Here the task is to find the share of Ru replaced by Cu that brings the density of ScRu (CsCl type) to 5.517 g/cm³, with a tolerance of 0.100 g/cm³. The runs are done with PET-OMAD-S in UPET 0.3.1. Runs are possible at 0, 25, 50, 75 and 100 %, and at no other settings.

My first calculation is at 75 %. It gives 5.999 g/cm³. The result lies above the target, and a second run is needed to find the direction. At 25 % it comes out at 7.104 g/cm³.

The linear estimate from the last two runs is about 97 %. The nearest setting I can use is 100 %, and there I obtain 5.450 g/cm³. The result lies within the tolerance of the target, so I am done after three runs.